I search 10 crystals that contain selenium for a minimum direct gap of 2.554 eV ± 0.070 eV, calculating one candidate after another with r2SCAN+D4 in the unnamed plane-wave code. Before these calculations, all structures were relaxed with r2SCAN.

The mean atomic mass is already known for each candidate, as listed below.

| candidate | structure | mean atomic mass (u) |
|---|---|---|
| CdSe | R3m | 96 |
| MgZnSe2 | P3m1 | 62 |
| ZnGaCuSe3 | Cm | 73 |
| CaMg3Se4 | Cm | 54 |
| Cd3SeS2 | P-3m1 | 80 |
| Be4CdSe2S3 | R3m | 40 |
| Zn2BeSe2S | P3m1 | 55 |
| AlGaCdSe4 | I-4 | 75 |
| Cd6TeSe2S3 | Cm | 88 |
| BeCd2Se3 | Cc | 78 |

Guide for the choice: in earlier results for crystals that contain selenium, crystals with a higher mean atomic mass have mostly had a smaller minimum direct gap. I start with BeCd2Se3, which gives 1.777 eV. The result is below the target. Next is MgZnSe2, whose mean atomic mass is lower at 62 u. It gives 2.240 eV. The linear estimate from the last two runs is a mean atomic mass near 51 u. The closest remaining candidate is CaMg3Se4, at 54 u. It gives 3.195 eV. Fitting a straight line to the last two results gives a mean atomic mass of about 59 u. The nearest candidate left is Zn2BeSe2S, at 55 u, which gives 2.534 eV. The result is close enough to 2.554 eV. I take this crystal as the answer.